We look for a crystal among 10 single layers that contain sulfur whose electron affinity is 6.262 eV, to within 0.060 eV. Candidates are calculated one by one with optB88-vdW in SIESTA. The table below lists the band gap of each candidate, taken from earlier calculations.

```
candidate  band gap (eV)
AlS                 2.24
HfS2                1.24
ZrHfSe2S2           0.76
InS                 1.63
WS2                 1.83
Pt2SnS6             1.93
ZrHfS4              1.11
NbS2Cl2             1.52
ZrMoS4              0.00
SnS2                1.37
```

We rely on a trend seen in earlier results for single layers that contain sulfur. Those with a larger band gap mostly have a smaller electron affinity. Starting with HfS2, we obtain 5.333 eV. Too low. Moving to a smaller band gap, the search takes ZrHfSe2S2, at 0.76 eV, which returns 5.296 eV. Contrary to the rule of thumb, ZrHfSe2S2 takes us further from the target. The band gap clearly does not decide everything, and we carry on. Since the value falls short of the target, ZrMoS4 was taken next because of its smaller band gap of 0.00 eV. The result is 6.246 eV. So this is the crystal that was looked for, and no further candidates need to be checked.